For CuAu3Sn4 (P-3m1), we seek the biaxial strain in the (0001) plane giving a density of 10.22 g/cm³, with a tolerance of 0.03 g/cm³, from PBE calculations carried out in GPAW. Calculations are available only at -2, -1, 0, +1 and +2 %.

At 0 %, the first calculation yields 10.36 g/cm³. The value so far is too high. Since stretching a crystal usually lowers its density, the next run used +1 %, which gave 10.22 g/cm³. The result meets the target of 10.22 g/cm³ within the tolerance, ending the search after two runs.